# Tuning the density of TaNbMo2P4 (Imm2) by biaxial strain in the (100) plane

The target is a density of 8.17 g/cm³ for TaNbMo2P4 (Imm2), with a tolerance of 0.01 g/cm³. The setting varied is the biaxial strain in the (100) plane. Each run uses PET-OMat-S in UPET. Only the settings -1.6, -0.8, 0, +0.8 and +1.6 % were available for the runs.

Run one is at −0.8 %, with a result of 8.11 g/cm³. The result so far is too low. It is known that stretching a crystal usually lowers its density. The next run therefore uses −1.6 %. It gives 8.18 g/cm³. This is close enough to the target value of 8.17 g/cm³. The search therefore ends. An interpolation between the runs places an exact value of 8.17 g/cm³ near −1.486 %.